Finding the biaxial strain in the (0001) plane that gives ZrCl3 (P6_3/mcm) the wanted density

For ZrCl3 (P6_3/mcm), we search for the biaxial strain in the (0001) plane that gives a density of 3.107 g/cm³, within 0.007 g/cm³. Each run uses r2SCAN+D3(BJ) in GPAW. Only -0.8, 0, +0.8 and +1.6 % are available as settings for the runs.

Our first run uses 0 % and returns 3.158 g/cm³. The current value is too high. Physics tells us that stretching a crystal usually lowers its density. On that basis we pick +0.8 % next and get 3.111 g/cm³. That is within the tolerance, so no further runs are needed.